**Selecting from crystals of space group P3m1 that contain sulfur by target volume per atom**

Calculations with r2SCAN in the unnamed code are run on one candidate at a time to find which of 16 crystals of space group P3m1 that contain sulfur has a volume per atom of 24.724 Å³, within 0.400 Å³.

Each candidate's mean atomic mass is known in advance:

```json
[
  {"candidate": "Mg3Hg3SeS5", "mean atomic mass (u)": 76.2},
  {"candidate": "Zn2TeS", "mean atomic mass (u)": 72.6},
  {"candidate": "Cd8Se3S5", "mean atomic mass (u)": 81.0},
  {"candidate": "Cd6TeSeS4", "mean atomic mass (u)": 84.1},
  {"candidate": "La2HSeSF", "mean atomic mass (u)": 68.1},
  {"candidate": "Zn3Cd3Se2S4", "mean atomic mass (u)": 68.3},
  {"candidate": "Cd5HgSe3S3", "mean atomic mass (u)": 91.3},
  {"candidate": "Zn3CdSe2S2", "mean atomic mass (u)": 66.3},
  {"candidate": "Cd3TeSeS", "mean atomic mass (u)": 96.0},
  {"candidate": "Mn2CdHgS4", "mean atomic mass (u)": 68.9},
  {"candidate": "NaLiS2", "mean atomic mass (u)": 23.5},
  {"candidate": "Mg3Cd3SeS5", "mean atomic mass (u)": 54.1},
  {"candidate": "TaMoCS", "mean atomic mass (u)": 80.2},
  {"candidate": "Zn3PbS4", "mean atomic mass (u)": 66.4},
  {"candidate": "CuInS2", "mean atomic mass (u)": 60.6},
  {"candidate": "Cd3Te2S", "mean atomic mass (u)": 104.1}
]
```

Earlier results suggest that, within crystals of space group P3m1 that contain sulfur, the volume per atom is mostly larger where the mean atomic mass is higher. This informs the next choice.

1. The search starts with Cd8Se3S5, which gives 26.649 Å³.
2. The last result is too high, so a crystal with a lower mean atomic mass comes next: Zn2TeS, at 72.6 u. It gives 23.959 Å³.
3. The straight line through the two latest results meets the target at a mean atomic mass near 75.0 u. The next candidate, Mg3Hg3SeS5 (76.2 u), returns 24.896 Å³.

The result is close enough to the target, and the search among crystals stops here.